Screening of crystals of space group P2_1/c for a target band gap

One of 11 crystals of space group P2_1/c is to be identified whose band gap comes to 4.3 eV, within 0.2 eV. The candidates are calculated in turn with HSE06 in the unnamed plane-wave code. The crystal structures had previously been relaxed with PBEsol.

For all candidates the mean atomic mass is available in advance. It is listed below.

\begin{tabular}{lr}
\hline
candidate & mean atomic mass (u) \\
\hline
LiNbO3 & 29.6 \\
SnO2 & 50.2 \\
OsAsS & 99.1 \\
RbCOF3 & 28.4 \\
LiTaO3 & 47.2 \\
CO2 & 14.7 \\
ZrGeO4 & 38.0 \\
GeO2 & 34.9 \\
HfO2 & 70.2 \\
TiSnPb2O6 & 67.7 \\
SiO2 & 20.0 \\
\hline
\end{tabular}

In earlier results for crystals of space group P2_1/c, the mean atomic mass and the band gap mostly move in opposite directions, a higher mean atomic mass corresponding to a smaller band gap. This trend directs the search.

1. The first candidate is SiO2, whose band gap comes out as 7.6 eV.
2. Since the value is too high, the search moves to a higher mean atomic mass and takes SnO2 (50.2 u), which yields 2.0 eV.
3. A straight line through the two latest results reaches the target at a mean atomic mass near 37.8 u. With 38.0 u, ZrGeO4 is the nearest remaining candidate and gives 4.3 eV.

This crystal is therefore the one sought, and the search ends.